Here the task was to find, among 11 crystals that contain potassium, a crystal with a band gap of 2.969 eV (tolerance 0.100 eV). We worked through them one by one with revPBE calculations in GPAW. The structures we used had already been relaxed with PBE, a different method from the one used here.

The table below gave the mean atomic mass of each candidate, known before the search started.

| candidate | mean atomic mass (u) |
|---|---|
| KSrHfBiO6 (F-43m) | 61.0 |
| KLiTaNbO6 (R3) | 41.6 |
| K4AgAuBi2 (C2/m) | 109.9 |
| K8Ag2Au2Bi3Sb (Cm) | 104.4 |
| KScHf2O6 (Amm2) | 53.7 |
| Cs3KAg2Sb2 (Pm) | 112.1 |
| KYPt2Bi2 (Pmm2) | 156.0 |
| K3NaCr2O8 (P-3m1) | 26.6 |
| K2SnI6 (P4/mnc) | 106.5 |
| KYPt2Sb2 (Pmm2) | 126.9 |
| K2NbSbO6 (Fm-3m) | 38.9 |

For crystals that contain potassium, earlier results suggested that when the mean atomic mass was higher, the band gap was mostly smaller. That steered the choice. We picked Cs3KAg2Sb2 to start with, and it came out at 1.181 eV. That was too low, so the next crystal had a lower mean atomic mass. It was KLiTaNbO6, with 41.6 u, and it gave 2.610 eV. It was too low, so we went for a crystal with a lower mean atomic mass. That was K3NaCr2O8, at 26.6 u, and it came out at 2.949 eV. So this crystal was the one, and the search ended.